### Finding the pressure that gives Al2Ga2Sb3P (Amm2) the volume per atom I want

The question is at which pressure the volume per atom of Al2Ga2Sb3P (Amm2) reaches 26.187 Å³, within 0.030 Å³, and PBEsol calculations in VASP 6.6.1 are used to find it. Runs are only possible at 0, 0.5, 1 and 1.5 GPa, so the answer has to come from one of those settings.

At 0 GPa, the first result is 26.606 Å³. At this point the result is too high. We know that pressure lowers the volume per atom, so the search moves to 1 GPa, and that run gives 26.172 Å³. That meets the target within the tolerance, so we can stop here. If the value is to be 26.187 Å³ exactly, interpolation between the runs gives about 0.965 GPa.